### Which of the crystals that contain calcium has the wanted shear modulus

The task is to find, among 8 crystals that contain calcium, a crystal with a shear modulus of 62.5 GPa, give or take 2.0 GPa. We compute the candidates one by one with MACE-MPA-0 in MACE.

We already have the formation energy of every candidate from earlier calculations. The table shows them.

| candidate | formation energy (eV/atom) |
|---|---|
| BaCaTa2O6 (P4/mmm) | -2.9569 |
| Ba3Ca3Hg4 (Amm2) | -0.4261 |
| SrCa2BiP (P4/mmm) | -0.9048 |
| Ba2Ca2BiSbS (I4mm) | -1.3431 |
| Ca12Si3SnO4 (Im-3m) | -1.5718 |
| CaHgGeSe3 (P-6) | -0.5940 |
| Ca3PbO4 (C2/m) | -2.5714 |
| SrCaZr2O6 (Fm-3m) | -3.2874 |

Earlier results for crystals that contain calcium show that a higher formation energy mostly goes with a lower shear modulus. This guides the choice.

First candidate: Ca3PbO4, with 57.9 GPa. Since the result is too low, the next candidate has a lower formation energy: BaCaTa2O6, at -2.9569 eV/atom, giving 60.0 GPa. A straight line through the last two results puts the target at a formation energy of about -3.4158 eV/atom. Of the remaining crystals, SrCaZr2O6 comes nearest (-3.2874 eV/atom). It gives 84.5 GPa. Across three runs, the search did not reach its goal. The data and the guiding rule place the wanted formation energy between -3.2874 eV/atom and -2.9569 eV/atom. There is no untried candidate in that interval. The nearest value was 60.0 GPa, for BaCaTa2O6.